## Picking a crystal with a given energy above the bulk from sheets that contain bismuth

Which of these 11 sheets that contain bismuth reaches an energy above the bulk of 0.398 J/m² (within 0.010 J/m²)? We check one candidate after another with r2SCAN+D3(BJ) calculations in VASP.

The table below lists the mean nearest-neighbour distance for each candidate, as found in earlier calculations.

| candidate | form | mean nearest-neighbour distance (Å) |
|---|---|---|
| In2BiAs | 3 layers | 2.86 |
| Bi2Te2Se | single layer | 3.02 |
| BiTeCl | single layer | 2.97 |
| Tl2Pt4Bi3I3 | single layer | 2.76 |
| BiBrO | single layer | 2.61 |
| Bi2S3 | 3 layers | 2.77 |
| BiSbTe2Se | 3 layers | 3.00 |
| BiSbTeSe2 | 3 layers | 2.90 |
| AgBiPCl | 2 layers | 2.65 |
| MnBi2Te4 | 2 layers | 2.99 |
| GeSnBi4Se8 | single layer | 2.82 |

To choose among the candidates, we lean on earlier results for sheets that contain bismuth. In those, a larger mean nearest-neighbour distance mostly came with a lower energy above the bulk. The first candidate is In2BiAs, and its energy above the bulk comes out as 0.606 J/m². That is too high, so we pick a crystal with a larger mean nearest-neighbour distance next: BiTeCl, whose mean nearest-neighbour distance is 2.97 Å. It gives 0.264 J/m². A linear estimate based on the last two results lands at a mean nearest-neighbour distance of about 2.93 Å. The nearest remaining candidate, BiSbTeSe2 (2.90 Å), gives 0.333 J/m². After three runs, the search ends without a hit. The results and the search rule point to a mean nearest-neighbour distance between 2.86 Å and 2.90 Å for the crystal we are after, and no candidate left on the list sits there. Closest result: BiSbTeSe2, with 0.333 J/m².